Formation energy across crystals that contain titanium: locating a target value

The candidates are 9 crystals that contain titanium, and the target is a formation energy of -2.680 eV/atom, within 0.090 eV/atom. Calculations with r2SCAN+D3(BJ)-ATM in the unnamed code treat them one at a time. The table below lists the mean nearest-neighbour distance of every candidate, taken from earlier calculations.

| candidate | structure | mean nearest-neighbour distance (Å) |
|---|---|---|
| Ti3Br5ClF6 | C2 | 2.109 |
| SrTiO3 | I4/mcm | 2.094 |
| TiPBr | P3m1 | 2.492 |
| Ti2NbWO8 | Cm | 1.942 |
| Ti3Br2Cl4F6 | C2/m | 2.075 |
| Ti2Ta2NbSi5 | R3m | 2.540 |
| TiGeO4 | I-4m2 | 1.891 |
| MgTi2O5 | Cmcm | 1.882 |
| TiNb2SnS8 | P3m1 | 2.483 |

For crystals that contain titanium, earlier results link a larger mean nearest-neighbour distance with a higher formation energy in most cases, which indicates where to look next.

First, Ti2Ta2NbSi5 is calculated, giving a formation energy of -0.273 eV/atom. With the result above the target, the search moves to a smaller mean nearest-neighbour distance and takes Ti2NbWO8 (1.942 Å), which gives -2.849 eV/atom. A value that is too low calls for a larger mean nearest-neighbour distance, so Ti3Br2Cl4F6, whose mean nearest-neighbour distance is 2.075 Å, is calculated next, giving -2.662 eV/atom. The search therefore ends here, with this crystal as the one sought.